We seek the share of In replaced by Al that brings the volume per atom of GaIn2As3 (Cc) to 23.76 Å³. The tolerance is 0.20 Å³. Calculations use PET-OMat-S+D3(BJ) in UPET. Calculations are available only at 0, 25, 50, 75 and 100 %.

The search begins at 100 %, with a result of 22.83 Å³.
The search began at an end of the available settings. That result falls short of the target. The next candidate is 50 %, on the only side left. It yields 24.59 Å³.
Drawing a straight line through the last two results points to about 74 %. At the nearest setting, 75 %, the result is 23.69 Å³.
The tolerance is met, and the search ends here.

All runs described above are listed below in order.

| share replaced (%) | volume per atom (Å³) |
|---|---|
| 100 | 22.83 |
| 50 | 24.59 |
| 75 | 23.69 |